The lattice parameter a of Be (hcp) as a function of pressure

The task is to find the pressure at which Be (hcp) has a lattice parameter a of 2.2444 Å, to within 0.0020 Å. Calculations with PBEsol, run in VASP, are used for this. Calculations are available only at the following settings: 0, 1.5, 3, 4.5 and 6 GPa.

At 0 GPa, the starting point, the result is 2.2548 Å.
Result so far: too high. Physical basis for the next step: pressure usually shortens the lattice parameters. Next setting: 1.5 GPa, giving 2.2455 Å.
This is within the tolerance, so the search ends.